For Li2HfWO6 (R3), the task is to find the strain along [0001] under uniaxial stress at which the volume per atom comes to 10.782 Å³, give or take 0.009 Å³. The runs were done with PBE in VASP 6.6.1. Since the calculations can only be done at -4.5, -3, -1.5 and 0 %, the question really comes down to which of these settings gets closest.

The first run, at -1.5 %, gives 10.846 Å³. The current result is too high, and stretching a crystal usually gives it more volume. Putting those two together, the next setting to try was -3 %. It gave 10.784 Å³. That is close enough to 10.782 Å³, so no further runs were needed.